Finding the pressure that gives CdTe (wurtzite) a chosen mean nearest-neighbour distance

Which pressure gives CdTe (wurtzite) a mean nearest-neighbour distance of 2.8545 Å, within 0.0020 Å? To find out, we calculate the mean nearest-neighbour distance with PET-OMat-S in UPET 0.3.1 at several settings. We can carry out runs at 0, 0.5, 1, 1.5 and 2 GPa and at no other settings.

We begin at 0 GPa and obtain 2.8688 Å. So far the value is too high. Physics gives a clear hint here: pressure usually brings the atoms closer together. Following that hint, we move to 1 GPa and obtain 2.8424 Å. Drawing a straight line through the last two results, we expect the target at roughly 0.54 GPa. We run at 0.5 GPa, the closest available setting, and obtain 2.8548 Å. This is within the tolerance, and the search ends here after three runs.